We look for the pressure that brings the lattice parameter a of InN (zinc blende) to 4.919 Å, to within 0.010 Å, calculating with r2SCAN in VASP. Only the settings 0, 5, 10 and 15 GPa were available for the calculations.

The search begins at 0 GPa, with a result of 5.004 Å. The value so far is too high. Since pressure usually shortens the lattice parameters, the next setting should lie on the side that corrects this, so we try 5 GPa, which gives 4.949 Å. A linear estimate from the last two runs puts the target near 7.7 GPa, so we run at 10 GPa, the closest setting available, and get 4.901 Å. The results for 5 GPa and 10 GPa, two neighbouring settings, bracket the target of 4.919 Å, but each lies outside the tolerance. The nearest is the one for 10 GPa, which gives 4.901 Å. A straight line between the two results crosses the target at about 8.1 GPa.